Finding the biaxial strain in the (0001) plane that gives Ga2PN (P3m1) a wanted mean nearest-neighbour distance

Question: what biaxial strain in the (0001) plane gives Ga2PN (P3m1) a mean nearest-neighbour distance of 2.082 Å, within 0.001 Å? Runs at several settings with PBE in VASP 6.6.1 answer it. Only the following settings can be run: -3, -2, -1 and 0 %.

At 0 % the result is 2.090 Å. So far the result is too high. From physics we know that stretching a crystal usually moves its atoms apart. Following that, the next run is at -1 %, which gives 2.082 Å. With this, the target 2.082 Å is met within the tolerance. The search is complete.